### CaSe (rock salt): matching a target entropy at 298 K by varying the share of Se replaced by Te

We searched for the share of Se replaced by Te that gave CaSe (rock salt) an entropy at 298 K of 39.27 J/(K·mol of atoms), within 0.20 J/(K·mol of atoms). The calculations used PET-OMAD-S in UPET. The available settings were 0, 25, 50, 75 and 100 %. No others could be used.

First we tried 0 %. That gave 35.31 J/(K·mol of atoms).

The first run sat at the edge of the available settings, and its value came out too low. That left one side to search. 50 % came next and gave 38.71 J/(K·mol of atoms).

That moved toward the target, but too little. We went further, to 100 %. It gave 40.32 J/(K·mol of atoms).

A linear estimate put the target at about 67 %. The next run used 75 %, the nearest setting. Result: 39.71 J/(K·mol of atoms).

We stopped here. The neighbours 50 % and 75 % gave results on either side of the target of 39.27 J/(K·mol of atoms), but both fell outside the tolerance. The closer was 75 %, at 39.71 J/(K·mol of atoms). Interpolating linearly between them gave roughly 64 %.